Calculations with PET-MAD-S 1.6 in UPET 0.3.1 were made to find at which biaxial strain in the (100) plane the density of TaO2F (P4_2/mmc) would come to 6.69 g/cm³, with a tolerance of 0.02 g/cm³. No settings other than -2.4, -1.6, -0.8 and 0 % could be used for the runs.

The search began at 0 %, where the value came out at 6.43 g/cm³. Because stretching a crystal usually lowers its density, and the value up to this point was too low, -1.6 % was taken as the next setting. It yielded 6.63 g/cm³.

A straight line through the last two runs reached the target at about -2.08 %. The nearest available setting was -2.4 %, which gave 6.74 g/cm³. The results for -2.4 % and -1.6 %, two neighbouring settings, bracketed the target of 6.69 g/cm³ without either lying within the tolerance, so no setting was found. The closest result, 6.74 g/cm³, came from -2.4 %. A linear estimate put the crossing at about -2.04 %.

The entries in the table below follow the sequence in which the calculations were performed.

```
strain (%)  density (g/cm³)
0                      6.43
-1.6                   6.63
-2.4                   6.74
```